### Crystals that contain magnesium: identification of a crystal with a specified band gap

Target: band gap of 6.055 eV, within 0.100 eV, among 13 crystals that contain magnesium. Method PBE, program CP2K 2026.2, one candidate per run. For reference, the formation energy of each candidate, known from previous calculations, is tabulated here.

| candidate | structure | formation energy (eV/atom) |
|---|---|---|
| MgCr4Se8 | R3m | -0.625 |
| MgPb | R-3m | -0.064 |
| MgZnCd2S4 | P3m1 | -0.877 |
| Mg2Ni3P | R-3m | -0.436 |
| MgIn2O4 | spinel | -1.804 |
| MgZn2Cd3O6 | C2 | -1.329 |
| Mg3Ru2 | P4_132 | -0.099 |
| MgZn2Se2S | P-3m1 | -0.678 |
| MgSn2Pb2Te2Se3 | Cm | -0.517 |
| MgSn5O6 | Cm | -1.342 |
| Mg4ZrTiO8 | C2/m | -2.821 |
| CaMg3F8 | Pm-3m | -3.455 |
| MgZn4S5 | R3m | -0.923 |

Previous results show that, for crystals that contain magnesium, the formation energies and band gaps mostly move in opposite directions: a higher formation energy goes with a smaller band gap. The choice was made accordingly. The search begins with Mg2Ni3P, which gives 0.000 eV. Too low. Next is CaMg3F8, whose formation energy is lower (-3.455 eV/atom). Result: 6.099 eV. The crystal sought is therefore this one. No further candidates were examined.